**Finding the strain along [1-100] under uniaxial stress that gives SiGe (wurtzite) a chosen volume per atom**

Which strain along [1-100] under uniaxial stress gives SiGe (wurtzite) a volume per atom of 21.16 Å³? We accept any result within 0.02 Å³. To find out, we run PET-MAD-S 1.6 calculations in UPET 0.3.1. Only the following settings can be chosen for a run: -2, -1, 0, +1 and +2 %.

Let us start with 0 %. The result is 21.40 Å³. The current value is too high. Here the physics helps, since stretching a crystal usually gives it more volume. The next setting is therefore −2 %. It gives 21.16 Å³. We have hit the target within the tolerance. The search is over.